It is to be found which of 12 crystals that contain titanium reaches a mean nearest-neighbour distance of 1.796 Å to within 0.030 Å. For this, PET-OMat-S+D3(BJ) calculations in UPET are run on one candidate at a time.

The following table gives the mean atomic mass, already known, for each candidate.

\begin{tabular}{lr}
\hline
candidate & mean atomic mass (u) \\
\hline
SrTiO3 (cubic perovskite) & 36.7 \\
SrCaTi2O6 (P4/mmm) & 31.9 \\
ZrTiO4 (I-4m2) & 33.8 \\
TiSi2O6 (C222) & 22.2 \\
TiO2 (P3\_221) & 26.6 \\
ZrTi3O8 (C222) & 30.2 \\
TiZnN2 (P3m1) & 35.3 \\
TiGeTe6 (C2/m) & 110.8 \\
Hf2TiSiO8 (I-4m2) & 46.7 \\
La2Ti2O7 (Cmc2\_1) & 44.1 \\
Ti2Cd2P3Cl3 (C2/m) & 52.0 \\
TiWBi2O8 (C2) & 64.8 \\
\hline
\end{tabular}

The selection is guided by a trend seen in earlier results for crystals that contain titanium: where the mean atomic mass is higher, the mean nearest-neighbour distance is mostly larger as well.

A first calculation was made for ZrTi3O8, giving 1.949 Å.

Since the result was too high, TiSi2O6 was chosen next for its lower mean atomic mass of 22.2 u. A value of 1.645 Å was obtained.

A straight line through the last two results puts the target at a mean atomic mass of about 26.2 u. Of the remaining candidates, TiO2 comes nearest (26.6 u), and it gave 1.817 Å.

With this result, the crystal sought is identified, and the search is stopped.